To find where the density of BiSCl (Pnma) comes to 6.084 g/cm³, within 0.004 g/cm³, we vary the strain along [010] under uniaxial stress and calculate each setting with PBE+D3(BJ) in VASP. We can compute the crystal only at -4.5, -3, -1.5 and 0 %.

We start at 0 % and obtain 6.054 g/cm³.

So far the result is too low, and physics points the way: stretching a crystal usually lowers its density. The search therefore tries −1.5 % and obtains 6.081 g/cm³.

This one is within the tolerance, and the search finishes.